This brief records a search for the share of Ga replaced by Al that brings the lattice parameter b of Ga5InN6 (Cm) to 3.179 Å, to within 0.003 Å, using PET-MAD-S 1.6 as implemented in UPET. The runs were restricted to 0, 20, 60, 80 and 100 %, and no other settings can be evaluated.

Starting at 0 %, the value obtained is 3.235 Å.

An extreme setting was used for the first run, and the resulting value exceeded the target. The remaining settings all lie on one side of it. Of these, 20 % came next and gave 3.221 Å.

From the last two runs, a linear estimate puts the target at approximately 80 %. The nearest setting that can be used is 80 %, which gives 3.177 Å.

The target is thereby reached within the tolerance, which ends the search after a total of three runs.

All runs are summarised in the following table in chronological order.

<table>
<tr><th>share replaced (%)</th><th>b (Å)</th></tr>
<tr><td>0</td><td>3.235</td></tr>
<tr><td>20</td><td>3.221</td></tr>
<tr><td>80</td><td>3.177</td></tr>
</table>